**Comparing crystals of space group P31m against a target longitudinal speed of sound**

Which of 14 crystals of space group P31m has a longitudinal speed of sound of 6.5 km/s, within 0.2 km/s? The longitudinal speed of sound is calculated for one candidate at a time, with PET-MAD-S 1.6 in UPET.

Already available for all candidates is the mean atomic mass, shown in the table.

```
candidate      mean atomic mass (u)
Al5GaAs6                       54.5
Al5GaN6                        24.1
Al6P5N                         27.6
Sc2AlIn3N6                     45.4
Al5GaSb6                       77.9
YIn5N6                         62.3
Al3GaIn2P6                     47.2
GaIn2Cu3Se3S3                  68.6
Al3GaB2N6                      21.4
AlB5P5N                        20.8
Sc5AlN6                        28.0
AlGa3In2N6                     45.8
Al3Ga2InP6                     43.4
Al5GaP6                        32.5
```

Earlier results indicate that, for crystals of space group P31m, the longitudinal speed of sound is mostly lower where the mean atomic mass is higher. The choice of candidates follows this pattern.

The first candidate is Al5GaN6, and its longitudinal speed of sound comes out as 9.7 km/s.

To bring the value down, the search moves to a higher mean atomic mass. With 54.5 u, Al5GaAs6 is chosen, and it gives 5.5 km/s.

Next comes Al3GaIn2P6, whose mean atomic mass of 47.2 u is closest to the linear estimate of 47.3 u. Its result is 6.0 km/s.

A linear estimate based on the last two results points to a mean atomic mass of about 39.9 u, and Al3Ga2InP6, the nearest remaining candidate at 43.4 u, yields 6.4 km/s.

With this result, the search has found its crystal after four runs.